Search for a target minimum direct gap among crystals with the zinc-blende structure

Calculations with mBJ in VASP were used to find which of 12 crystals with the zinc-blende structure has a minimum direct gap of 1.916 eV, within 0.090 eV. We calculated one candidate at a time. Before these calculations, the structures were relaxed with PBEsol, which is a different method.

The candidates and their known mean atomic mass are listed below.

| candidate | mean atomic mass (u) |
|---|---|
| ZnS | 49 |
| AlP | 29 |
| ZnO | 41 |
| CdSe | 96 |
| AlSb | 74 |
| SiGe | 50 |
| InP | 73 |
| ZnSe | 72 |
| BAs | 43 |
| BeTe | 68 |
| AlAs | 51 |
| ZnTe | 96 |

Earlier results for crystals with the zinc-blende structure show that those with a higher mean atomic mass mostly have a smaller minimum direct gap. This trend guides the choice of candidates.

The first candidate was BAs, with a minimum direct gap of 3.791 eV. To lower the result, the next candidate needed a higher mean atomic mass. CdSe, with 96 u, gave 1.940 eV. It is therefore the crystal that was looked for. The search required two runs.